For CuPt3 (Pmmm), the strain along [001] under uniaxial stress is sought at which the density equals 18.064 g/cm³ to within 0.010 g/cm³. The runs are done with PBE in VASP 6.6.1. The available settings are limited to -2.4, -1.2, 0, +1.2 and +2.4 %.

The run at 0 % comes first and gives 18.140 g/cm³.

So far the value was too high. The next setting, +2.4 %, lies on the side indicated by the fact that stretching a crystal usually lowers its density. Its result was 18.063 g/cm³.

This is within the tolerance. The search ends after two runs.